### Screening crystals of three elements for a target minimum direct gap

This search covers 10 crystals of three elements, and the aim is a minimum direct gap of 3.57 eV within 0.10 eV. Candidates are calculated one by one with PBEsol in VASP. Listed below is the volume per atom of every candidate, as obtained in earlier calculations.

```json
[
  {"candidate": "HfPb2Se4 (I4/mmm)", "volume per atom (Å³)": 28.1},
  {"candidate": "K3SbO4 (P-43n)", "volume per atom (Å³)": 20.4},
  {"candidate": "Zn5SeS4 (I-4m2)", "volume per atom (Å³)": 19.8},
  {"candidate": "Cd4TeS3 (P-4m2)", "volume per atom (Å³)": 26.9},
  {"candidate": "MgTiO3 (R-3)", "volume per atom (Å³)": 10.2},
  {"candidate": "TiRhSb (half-Heusler)", "volume per atom (Å³)": 18.6},
  {"candidate": "Al2SbP (P-4m2)", "volume per atom (Å³)": 24.6},
  {"candidate": "ZnSiO3 (R-3)", "volume per atom (Å³)": 9.0},
  {"candidate": "SnClF (P6_3/mmc)", "volume per atom (Å³)": 31.1},
  {"candidate": "Cd5SeS4 (Cm)", "volume per atom (Å³)": 25.5}
]
```

In earlier results for crystals of three elements, the minimum direct gap is mostly smaller where the volume per atom is larger. This is used to choose the next candidate.

For Zn5SeS4, the first candidate, the minimum direct gap comes out as 1.81 eV. With the result too low, MgTiO3 is chosen for its smaller volume per atom of 10.2 Å³. It yields 3.63 eV. Its value matches the target of 3.57 eV within the tolerance, so the search ends here.